The Sommerfeld coefficient of 13 crystals that contain manganese is calculated one candidate at a time, with PBEsol+DMFT in w2dynamics 1.1.5 on the bands of Quantum ESPRESSO 7.5, until one comes within 0.400 mJ/(K²·mol of atoms) of 1.872 mJ/(K²·mol of atoms). Before these calculations, the structures had been relaxed with PBEsol. DMFT describes the paramagnet at 600 K. Earlier calculations give the following values of quasiparticle mass enhancement for the candidates.

| candidate | mass enhancement |
|---|---|
| MnFeB (P4/mbm) | 1.8 |
| Mn5CoSi6 (Immm) | 2.6 |
| Mn2FeNi (P2/m) | 2.6 |
| Mn3N (P-6m2) | 1.5 |
| Mn3FeIr12 (Im-3m) | 2.0 |
| Mn3Pt (Cu3Au type) | 3.1 |
| Mn3Pt (P6_3/mmc) | 1.4 |
| MnB (I4_1/amd) | 2.6 |
| MnCrGe (P6_3/mmc) | 2.1 |
| CaMn2P2 (P-3m1) | 3.7 |
| MnB (Cmcm) | 2.6 |
| Ti2MnAl2FePt2 (P-4m2) | 2.5 |
| MnCrB2 (P2/c) | 1.6 |

The choice was guided by a trend found in earlier results for crystals that contain manganese: where the quasiparticle mass enhancement is larger, the Sommerfeld coefficient is mostly larger as well.

Starting with Ti2MnAl2FePt2, the calculated value is 3.795 mJ/(K²·mol of atoms). Since the result is too high, MnCrGe is chosen next for its smaller quasiparticle mass enhancement of 2.1. Its calculated value is 6.263 mJ/(K²·mol of atoms). The calculation for MnCrGe moved the result away from the target, in contradiction to the rule of thumb. The quasiparticle mass enhancement alone does not decide the outcome, and further candidates are calculated. Since the result is too high, Mn3Pt (P6_3/mmc) is chosen next for its smaller quasiparticle mass enhancement of 1.4. Its calculated value is 1.658 mJ/(K²·mol of atoms). Its value lies within the tolerance, and it is thus the crystal sought.